To find the biaxial strain in its plane that brings the ionisation energy of HfS3 (single layer) to 5.93 eV (within 0.01 eV), a series of PBEsol calculations was run in VASP. Runs are available only at 0, +0.8, +1.6 and +2.4 %.

First, at 0 %: 5.85 eV. Too low at the extreme setting means every candidate left lies on one side of it. The next run uses +1.6 % and returns 5.98 eV.

The next setting comes from a straight line through the last two runs, which hits the target at roughly +0.98 %. Nearest available is +0.8 %, with 5.93 eV. That is within tolerance of the target, so the search stops here.